The aim is to find, among 12 crystals of space group Cmmm, one with a Debye temperature of 503.5 K, within a tolerance of 20.0 K. The calculations use PBE in CP2K and are done one candidate at a time.

The table below gives the mean atomic mass of every candidate, which is known beforehand.

```
candidate,mean atomic mass (u)
ZrGeO4,37.98
HfNbO4,55.90
W2MoO9,50.64
NbW,138.37
TaCo2Mo,98.69
BaCa2Ti3O9,33.67
TiSiO4,23.32
SiGeO4,27.45
HfGeO4,52.52
ReW,185.03
SnSiO4,35.13
Cd2SnF6,50.84
```

Among crystals of space group Cmmm, a higher mean atomic mass has mostly gone with a lower Debye temperature in earlier results. We use this to pick the next candidate. The search begins with HfGeO4, and the result is 557.5 K. The value is too high, which points to a higher mean atomic mass. The next choice, HfNbO4 at 55.90 u, yields 506.6 K. This crystal meets the target of 503.5 K, and the search stops after two runs.